The aim is to find the pressure at which the density of BP (wurtzite) comes to 2.98 g/cm³, within 0.01 g/cm³, using GFN1-xTB calculations in tblite 0.8.0. Calculations can be carried out only at the following settings: 0, 2.5, 5, 7.5 and 10 GPa.

The search starts at 0 GPa, which gives 2.90 g/cm³. Because pressure raises the density, a value that is too low indicates which side to search next. The choice is 2.5 GPa, giving 2.94 g/cm³. Drawing a straight line through the last two results points to about 5.0 GPa. At 5 GPa, the nearest setting available, the result is 2.98 g/cm³. That result lies within the tolerance, so the search stops here after three runs.